The electron affinity of BN (P6_3/mmc) is to be brought to 1.173 eV, within 0.020 eV. The required number of layers is found by runs with r2SCAN+rVV10, done in VASP. Available settings: 1, 2, 3 and 5 layers. No other settings can be run.

A first run at 5 layers gives 1.266 eV. Too high a value was returned by the first run. That run had been made at an extreme setting. For this reason the remaining candidates all lie on one side, and 3 layers is taken next. The result is 1.169 eV. The target of 1.173 eV is therefore reached within the tolerance. The search stops here.